The aim is to find, among 9 crystals of three elements, a crystal whose shear modulus is 19.4 GPa within 1.0 GPa. We use SevenNet-0+D3(BJ) in SevenNet 0.13.0 and calculate one candidate at a time. The table below lists the volume per atom of each candidate, taken from earlier calculations.

```
candidate                  volume per atom (Å³)
Al2InAs3 (Imm2)                           24.48
Mo4Te3Se5 (Pm)                            22.01
BaZr2O5 (C2/m)                            15.49
MgNb2O6 (P2/c)                            11.71
Al5Sb4As (Imm2)                           27.67
TaSbF8 (P2/m)                             14.84
In3BiO6 (R3)                              13.81
KTaO3 (Cmmm)                              13.55
CsBaI3 (cubic perovskite)                 57.36
```

The choice is guided by a trend seen in earlier results for crystals of three elements: a larger volume per atom mostly means a lower shear modulus.

1. For KTaO3, the first candidate, the shear modulus is 62.2 GPa.
2. We need a lower value, so we choose CsBaI3 with its larger volume per atom of 57.36 Å³. It gives 7.9 GPa.
3. This is too low, so we go to a crystal with a smaller volume per atom: Al5Sb4As, whose volume per atom is 27.67 Å³. It gives 19.4 GPa.

So this is the crystal that matches the target of 19.4 GPa, and the search ends.